# Locating the strain along [100] under uniaxial stress at which Li2TaNbO6 (C2/m) attains a target uniaxial stress

The aim is to find the strain along [100] under uniaxial stress that brings the uniaxial stress of Li2TaNbO6 (C2/m) to 3.5 GPa with a tolerance of 0.4 GPa. Calculations are carried out at the PBEsol level in VASP 6.6.1. No settings other than -2.4, -1.2, +1.2 and +2.4 % were included in the calculations.

Starting at −1.2 %, we obtain −2.1 GPa. The result to date is too low. It is established that more stretching needs more tensile stress, so the search continues with +2.4 %, for which a value of 3.8 GPa is obtained. The result agrees with 3.5 GPa to within the tolerance, so the search ends here, after two runs in total.